At which biaxial strain in the (0001) plane does the volume per atom of Zr2MoN3 (P-3m1) reach 11.01 Å³, within 0.02 Å³? Calculations with PBEsol in VASP answer this. The calculations are limited to -2, -1, 0, +1 and +2 %.

Starting at -2 %, we obtain 10.92 Å³. With the value too low and given that stretching a crystal usually gives it more volume, the search continues at -1 %: 11.02 Å³. That matches 11.01 Å³ within tolerance, so the search stops here, after two runs. An interpolated setting of about -1.10 % would give exactly 11.01 Å³.